Among 11 crystals that contain aluminium, a crystal with a minimum direct gap of 3.475 eV, to within 0.100 eV, was sought. Candidates were calculated one after another with LDA, using SIESTA 5.4.2. The calculations used structures that had previously been relaxed with PBEsol.

Values of the mean atomic mass, already known for every candidate, are given in the table below.

```
candidate  structure  mean atomic mass (u)
GaAl3N4           Pm                 25.84
BaHfAl2O6     P4/mmm                 46.58
AlBN2             Cm                 16.45
Al2GaP3        I-4m2                 36.10
YAlO3           R-3c                 32.78
AlB3N4            Pm                 14.43
ZrAl2PbO6       Imm2                 44.84
YAlSe3           R32                 70.56
MgAlGaO4        Imma                 26.43
Al2InSb3       I-4m2                 89.01
AlIn2N3        P-3m1                 49.77
```

For crystals that contain aluminium, previous results indicated that the mean atomic mass and the minimum direct gap mostly moved in opposite directions, those with a higher mean atomic mass having a smaller minimum direct gap. This informed the selection.

The first candidate was AlIn2N3, whose minimum direct gap came out as 1.303 eV. The value lay below the target, so the search moved to a lower mean atomic mass. For AlB3N4, with 14.43 u, the calculation gave 3.490 eV. This result identified the crystal that had been sought, after two runs.